At which share of P replaced by Sb does the volume per atom of GaP (zinc blende) reach 26.49 Å³, within 0.40 Å³? We answer this with r2SCAN calculations in the unnamed plane-wave code. We can only run the calculation at the following settings: 0, 25, 50, 75 and 100 %.

The starting run at 0 % comes out at 20.25 Å³. With the first run at one end of the range giving too low a value, the search can only continue toward the other end. The next step is 25 %, which yields 22.23 Å³. A straight line through the last two runs reaches the target at about 79 %. The nearest setting available is 75 %, and it gives 26.49 Å³. This is close enough to 26.49 Å³, so the search is complete after three runs.

The table below lists every run described above, in the order in which it was made.

\begin{tabular}{lr}
\hline
share replaced (\%) & volume per atom (Å³) \\
\hline
0 & 20.25 \\
25 & 22.23 \\
75 & 26.49 \\
\hline
\end{tabular}